## Crystals that contain hafnium: picking a crystal by its density

We search 15 crystals that contain hafnium for a density of 8.92 g/cm³ within 0.30 g/cm³, computing one candidate at a time with PBEsol in VASP. The table gives the mean atomic mass, already known, for every candidate.

| candidate | structure | mean atomic mass (u) |
|---|---|---|
| HfSnO4 | Pnc2 | 60 |
| CaHfAl5Sb5 | Cm | 80 |
| MgZrHfO5 | Amm2 | 47 |
| ZrHfNbN3 | I4mm | 67 |
| ZrHf2Al3Ni3 | Amm2 | 78 |
| Hf2Ti2AlN3 | P-3m1 | 65 |
| Li2HfV | Pmmm | 61 |
| ZrHf2CN2 | I4mm | 81 |
| Hf3VC2N2 | R3m | 80 |
| HfTiSn2O8 | P-1 | 49 |
| ZrHfTi2O8 | P2_1 | 41 |
| HfNi | Cmcm | 119 |
| HfTi2N3 | R32 | 53 |
| Ca2ZrHfO6 | I4/m | 45 |
| MgSc2HfO6 | Imm2 | 39 |

For crystals that contain hafnium, previous calculations show that mean atomic mass and density mostly rise together. A higher mean atomic mass thus points to a higher density, and we choose accordingly. You start with ZrHf2CN2, which gives 11.46 g/cm³. Too high, so you choose HfSnO4, whose mean atomic mass is lower at 60 u. The calculation gives 8.33 g/cm³. The last two points suggest, on a straight line, a mean atomic mass of roughly 64 u. Among the remaining crystals Hf2Ti2AlN3 is closest, at 65 u. Its result is 8.84 g/cm³. The value is close enough to 8.92 g/cm³, so this crystal is the answer.